This search looks for the pressure that brings the mean nearest-neighbour distance of TiS2 (rutile) to 2.340 Å. A deviation of up to 0.002 Å is accepted. All runs use PET-MAD-S 1.6 in UPET. Calculations could be carried out at 0, 2, 4 and 6 GPa and at no other settings.

Run one is at 2 GPa, with a result of 2.360 Å.

The value obtained so far is too high. Since pressure usually brings the atoms closer together, the search moves to 6 GPa. This run gives 2.339 Å.

This value meets the target of 2.340 Å within the tolerance. The search is complete.